**Looking through crystals of space group C2 for the right formation energy**

Which of the 10 crystals of space group C2 has a formation energy of -1.5074 eV/atom, give or take 0.0700 eV/atom? I checked one candidate at a time with PBEsol calculations in VASP. Here are the known values of the mean atomic mass for all the candidates.

```
candidate,mean atomic mass (u)
Mg3ZnC4N8,18.6
Ga2In4SbAs5,91.3
Rb2GePbO4,64.3
Al2Ga2GeSb2Te,79.6
TiGe4SnO12,36.1
CdSn2TeSe2,105.9
GaIn3Te2Se2,103.4
AlInCu2W4O16,52.5
HfTi5C2N2,47.0
CdSi2GeO7,32.1
```

Among crystals of space group C2, a higher mean atomic mass has mostly gone with a higher formation energy in earlier results. That steered which candidate I picked next.

GaIn3Te2Se2 came first and gave -0.3382 eV/atom. That is too high, so the next candidate needed a lower mean atomic mass: Rb2GePbO4, with 64.3 u. It gave -1.5283 eV/atom. That matches the target of -1.5074 eV/atom, so the search among the crystals ended here after two runs.